The aim is to identify, among 17 crystals that contain silver, one with a band gap of 2.258 eV (within 0.080 eV), calculating candidates one after another with HSE06 in VASP. From earlier calculations, the formation energy is already known for every candidate. These values are collected below.

| candidate | formation energy (eV/atom) |
|---|---|
| In2CuAgTe2Se2 (C2) | −0.4829 |
| GaAgHg2Te4 (I-4) | −0.3334 |
| LaAlAg2O4 (C2/m) | −1.9867 |
| AlAgTe2 (I-42d) | −0.4990 |
| AlAgTe2 (P-4m2) | −0.4685 |
| Ag2HgSnTe3S (Cc) | −0.2456 |
| NaGa2AgSe4 (I-4) | −0.7763 |
| AgInTe2 (I-42d) | −0.4178 |
| CaMgInAgSe4 (I-4) | −1.1091 |
| Cu3AgSb4S8 (Pm) | −0.2777 |
| Sc2CuAgS4 (I-4) | −1.3047 |
| CuAgHgSiSe4 (I-4) | −0.3916 |
| CdAg2SnS4 (Pmn2_1) | −0.4429 |
| Ag2SnTe2Se (Cmc2_1) | −0.2491 |
| ZnGaAgSe3 (Cm) | −0.6580 |
| AgHgSI (Pmma) | −0.3515 |
| CoAg2SiTe4 (I-4) | −0.2699 |

Among crystals that contain silver, a higher formation energy has mostly gone with a smaller band gap in earlier results, and the choice of candidates follows this trend. For CoAg2SiTe4, the first candidate, the result is 1.403 eV. Below target. Next is NaGa2AgSe4, chosen for its lower formation energy (−0.7763 eV/atom), with the result 2.071 eV. The linear estimate based on the last two results is a formation energy of about −0.9181 eV/atom. Of the candidates not yet calculated, CaMgInAgSe4 (−1.1091 eV/atom) lies nearest and yields 2.312 eV. This matches 2.258 eV within the tolerance, and the search ends with this crystal.